Search among crystals of space group Pmm2 for a target transverse speed of sound

We search 12 crystals of space group Pmm2 for a transverse speed of sound of 3.52 km/s, within 0.06 km/s. Each candidate is calculated in turn with PET-OMat-S in UPET 0.3.1. The mean atomic mass of each candidate is already known. It is listed below.

```
candidate     mean atomic mass (u)
HfTiCuP3                      63.8
Co3Ni3Cu2                     60.0
VMoN2                         43.7
Ga2In2As3P                    78.1
Hf3W5N8                       97.9
SrCdPCl                       66.6
ZnSnSbP                       84.2
FeCuAuPt                     127.9
VWO5                          45.0
Ni3Cu3Si2                     52.9
Si5Ge6Sn                      57.9
Al3Ga3Sb4As2                  77.2
```

Among crystals of space group Pmm2, earlier results link a higher mean atomic mass to a lower transverse speed of sound in most cases. We use this to choose.

The search begins with HfTiCuP3. The calculated transverse speed of sound is 1.99 km/s. Too low. Next is VMoN2, whose mean atomic mass is lower at 43.7 u. The result is 5.05 km/s. Drawing a straight line through the last two results gives a mean atomic mass near 53.8 u. Next is Ni3Cu3Si2, with 52.9 u. It gives 2.62 km/s. From a straight line through the last two points, the target lies near a mean atomic mass of 49.5 u. We take VWO5, at 45.0 u, and get 3.54 km/s. This meets the target of 3.52 km/s. The search ends here.